It is to be determined which of 10 crystals of space group C2/m reaches an effective hole mass of 1.5 mₑ, with a tolerance of 0.1 mₑ. The calculations are run one candidate at a time in VASP, with r2SCAN.

For reference, band gap is listed below for all candidates, taken from calculations made earlier.

```
candidate  band gap (eV)
LiAgBi2I8           1.21
Y3ScGa2N6           1.35
HfTi3O8             2.34
HfSi3O8             4.12
Al3In5N8            1.67
Mg2P2O7             6.38
SrCaZn4P4           1.10
Y2Sc2GaN5           0.93
ThTi2O6             3.45
LaYO3               4.41
```

The candidates were chosen with the help of a trend seen in earlier results for crystals of space group C2/m: where the band gap is larger, the effective hole mass is mostly larger as well.

The search is started with Y3ScGa2N6. Its effective hole mass is found to be 0.5 mₑ.

The result is below the target. ThTi2O6, whose band gap is larger (3.45 eV), is calculated next, and 1.3 mₑ is obtained.

Fitting a straight line to the last two results gives a band gap of about 3.98 eV. So HfSi3O8 is next, at 4.12 eV. Its result is 1.5 mₑ.

The target of 1.5 mₑ is met within the tolerance, so this crystal is the one that was looked for.